Which pressure gives LaGa2Ni (Cmmm) a lattice parameter c of 4.04 Å, within 0.01 Å? This is determined with PET-OMAD-S in UPET. The settings open to calculation are 0, 3, 6, 9 and 12 GPa, and no others.

A first run at 0 GPa yields 4.16 Å. The current value is too high. It is known that pressure usually shortens the lattice parameters. The next setting is therefore 3 GPa, giving 4.10 Å.

Taking the last two runs as a straight line, the target falls at about 6.0 GPa. The closest setting available, 6 GPa, yields 4.04 Å. That is close enough to the target, so the search stops here.